**Setting the minimum direct gap of NaH (rock salt) through the thickness of a film with (001) faces**

Calculations with WC in Quantum ESPRESSO are used to find at which thickness of a film with (001) faces the minimum direct gap of NaH (rock salt) comes to 4.3 eV, within 0.1 eV. The crystal structures were relaxed beforehand with r2SCAN. Runs are possible only at 7.2, 12, 16.8 and 21.5 Å.

We start at 21.5 Å. The result is 3.8 eV. The first run used a setting at one end of the range. Its result was too low. Only settings on one side remain, so the next run uses 12 Å. It gives 4.0 eV. The last step went the right way but not far enough. The next run is at 7.2 Å. It gives 4.3 eV. This is within the tolerance, so the search ends.